For Sn (diamond), the question was at which thickness of a hydrogen-capped film with (110) faces its band gap would equal 0.57 eV, within 0.05 eV. It was answered with r2SCAN calculations run in the unnamed plane-wave code. The settings open to the runs were limited to 4.7, 7.1, 9.5 and 11.8 Å.

A first run was made at 4.7 Å, giving 1.59 eV. Because the first run had already used an extreme setting and its value was too high, the search could only move in one direction. The next run used 7.1 Å, which gave 1.04 eV. The last step went the right way but not far enough, so the next run was at 9.5 Å, further on. It gave 0.78 eV. The step had been in the right direction but too short. A run at 11.8 Å, further along, gave 0.55 eV. The result matched the target of 0.57 eV within the tolerance, and no further runs were made.